At what biaxial strain in the (0001) plane does the density of SiC (wurtzite) reach 3.233 g/cm³, within 0.006 g/cm³? Calculations with Vashishta in LAMMPS were used to find out. Bear in mind that we can only look at -1.5, -0.75, 0, +0.75 and +1.5 %, since those are the settings for which runs can be done here.

A first calculation at 0 % yields 3.273 g/cm³. The value so far is too high. Since stretching a crystal usually lowers its density, the next setting to try is +0.75 %, which gives 3.244 g/cm³.

The change went the right way but too little. Pushing on to +1.5 % gives 3.216 g/cm³. Neither +0.75 % nor +1.5 % gives a result within the tolerance, although these two neighbours enclose the target of 3.233 g/cm³. A straight line between their results reaches the target near +1.04 %. The best available setting is +0.75 %, which gives 3.244 g/cm³.

The table below lists every run described above, in the order in which they were made.

| strain (%) | density (g/cm³) |
|---|---|
| 0 | 3.273 |
| 0.75 | 3.244 |
| 1.5 | 3.216 |